For CaHgAs (P-62m) we are looking for the share of As replaced by P that gives a lattice parameter c of 4.2621 Å, with a tolerance of 0.0040 Å. The calculations use PET-OMAD-S in UPET. Keep in mind that runs are possible only at 0, 33.3, 66.7 and 100 %, and at no other setting.

The first run is at 100 %, and it gives 4.1827 Å. Starting at the edge of the available settings gave a value below what we want. Nothing lies past that edge, so the search can only continue inward, with 33.3 %. That run gives 4.2365 Å.

Putting a straight line through the last two results puts the target at roughly 2 %. The closest setting is 0 %, and there we get 4.2633 Å. That is within the tolerance, and the search stops after three runs.